The question is at which thickness of a film with (0001) faces the minimum direct gap of Sr3AlN3 (P6_3/m) reaches 0.639 eV, within 0.009 eV. I answer it with PBEsol calculations in Quantum ESPRESSO 7.5. The protocol allows runs at 5.3, 8, 10.7 and 13.3 Å and at no other settings.

I start at 5.3 Å. The result is 0.752 eV.

The first run, at the extreme end of the available settings, gave a result that was too high, so only the settings on one side of it remain. I continue with 8 Å, which gives 0.634 eV.

This is close enough to 0.639 eV, so no further run is needed.